Screening crystals that contain cobalt by band gap on the k-point mesh

One of 13 crystals that contain cobalt is to be found whose band gap on the k-point mesh is 2.0 eV, to within 0.1 eV. PBE+U calculations in VASP treat one candidate at a time. Zero stands for any gap under 0.1 eV.

Earlier calculations give the formation energy of each candidate:

| candidate | structure | formation energy (eV/atom) |
|---|---|---|
| Cs2KCoF5 | P4/mbm | -2.653 |
| CrCoCu2O4 | C2/m | -1.304 |
| GdCoSn | Pnma | -0.440 |
| Ba3CoSb2O9 | P6_3/mmc | -2.461 |
| Eu3Co3Sb4 | I-43d | -0.344 |
| CoHg4O5 | C2/m | -0.662 |
| CrAl2CoO6 | R3 | -2.609 |
| TiCoAgO4 | Pnma | -1.899 |
| Ba2Sr2Co3F14 | P-62m | -3.399 |
| Mg2CoBiO6 | Cmcm | -1.897 |
| EuCo4C4 | P4_2/nmc | 0.325 |
| CdCo2B2O7 | R3c | -1.890 |
| InCo7O12 | Im-3 | -1.261 |

Earlier results for crystals that contain cobalt show that those with a higher formation energy mostly have a smaller band gap on the k-point mesh. This guides the choice. First candidate: TiCoAgO4, with 0.7 eV. Since the value is too low, the next candidate has a lower formation energy: Ba2Sr2Co3F14, with -3.399 eV/atom. Result: 2.9 eV. The last two results give a linear estimate of about -2.785 eV/atom for the formation energy. Among the rest, Cs2KCoF5 (-2.653 eV/atom) is nearest. It gives 3.2 eV. Cs2KCoF5 does not follow the guide, as its result moved away from the target. So more than formation energy matters, and the search continues. Since the value is too high, the next candidate has a higher formation energy: Ba3CoSb2O9, with -2.461 eV/atom. Result: 2.0 eV. This matches the target of 2.0 eV, so this crystal is the one sought. The search ends after four runs.